The runs below search for the biaxial strain in its plane that gives GeSe (single layer) a maximum zone-centre phonon frequency without LO shift of 241.3 cm⁻¹, allowing 0.5 cm⁻¹ either way. They were done with PBEsol in GPAW 26.7.0. Calculations exist at -2, -1, 0, +1 and +2 %. Settings in between were not run.

At +2 %, the first calculation gives 243.4 cm⁻¹.

The first run used a setting at one end of the available range, and its value came out too high. Only settings on one side of it remain, so the next run uses +1 %. It gives 241.2 cm⁻¹.

This is within the tolerance, and the search ends after two runs.